## Matching a required formation energy within crystals that contain gallium

The search covers 13 crystals that contain gallium and seeks a formation energy of -1.336 eV/atom, within 0.080 eV/atom. The formation energy of each candidate is calculated separately with PBEsol in Quantum ESPRESSO.

The candidates and their known mean atomic mass are listed in the table below.

| candidate | structure | mean atomic mass (u) |
|---|---|---|
| MgGa2O4 | Imma | 32.5 |
| GaCuS2 | P3m1 | 49.3 |
| GaFe3O6 | R3 | 33.3 |
| Ga5B2N7 | R3m | 33.4 |
| YSc2Ga3N6 | C2 | 39.3 |
| GaP | NiAs type | 50.3 |
| Ga6AsP5 | C222 | 54.0 |
| Y3AlGaN5 | Cm | 43.3 |
| GaAuSn2O6 | R3 | 60.0 |
| Ga2HgS4 | I-4 | 66.9 |
| AlGa6Sb3As4 | R3m | 79.3 |
| Sr2TaGaO6 | Fm-3m | 52.2 |
| GaIn6Te6Se | R3m | 114.5 |

Among crystals that contain gallium, a higher mean atomic mass mostly goes with a higher formation energy, according to earlier results. The search makes use of this.

The search starts with Ga6AsP5, whose formation energy comes out as -0.388 eV/atom.

Because the result is too high, MgGa2O4 is calculated next. Its mean atomic mass of 32.5 u is lower, and it yields -2.217 eV/atom.

The last two results, joined by a straight line, point to a mean atomic mass of about 42.9 u. Y3AlGaN5, with 43.3 u, is the closest remaining candidate and gives -1.287 eV/atom.

This is the crystal that was looked for, and the search ends.